Among 8 crystals of space group P4/nmm, I look for one with a band gap of 0.94 eV, within 0.04 eV, calculating one candidate at a time with r2SCAN in GPAW 26.7.0.

From earlier calculations, the candidates have the following values of volume per atom.

| candidate | volume per atom (Å³) |
|---|---|
| RbMnBi | 33.775 |
| WMoSi4 | 13.454 |
| BaGaGeF | 22.396 |
| CsMnBi | 36.494 |
| NbSiC | 11.872 |
| BaCdAsF | 23.637 |
| RuWN | 11.524 |
| KMnBi | 31.200 |

Earlier results for crystals of space group P4/nmm show that those with a larger volume per atom mostly have a larger band gap, and I use that to guide the choice. The first candidate is NbSiC, with a band gap of 0.00 eV. That is too low, so I take a crystal with a larger volume per atom next: KMnBi, whose volume per atom is 31.200 Å³. It gives 0.93 eV. That is within the tolerance, so this is the crystal the search was for.